**Selecting crystals that contain indium by minimum direct gap**

Among 12 crystals that contain indium, one with a minimum direct gap of 2.27 eV within 0.10 eV is sought. r2SCAN calculations in VASP 6.6.1 treat one candidate at a time. Known volume per atom of the candidates, from earlier calculations:

```
candidate	structure	volume per atom (Å³)
GaInN2	R3m	13.511
YAlIn2N4	Pmm2	12.230
AlIn5N6	P31m	14.612
ScAlIn2N4	I-4	13.868
AlInO3	R3c	10.178
Al3Ga2InSb6	Pm	30.204
ScAlIn2N4	C2/m	11.304
Al2GaInSb4	R3m	30.747
Na2InH4IO4	P4/nmm	14.304
Sr2NbInO6	P4/mmm	13.800
AlInCu2Se4	P-3m1	24.121
AlGa3InSbAs4	Cm	25.113
```

The candidates are crystals that contain indium. Earlier results for crystals that contain indium indicate that a larger volume per atom mostly comes with a smaller minimum direct gap, and this guides which candidate is tried.

1. First candidate: YAlIn2N4, giving 0.83 eV.
2. Below target, so a smaller volume per atom is needed. AlInO3, at 10.178 Å³, gives 3.10 eV.
3. Drawing a straight line through the last two results gives a volume per atom near 10.928 Å³. ScAlIn2N4 (C2/m), with 11.304 Å³, is the closest left and gives 2.35 eV.

The search stops here, since this crystal meets the target. Total: three runs.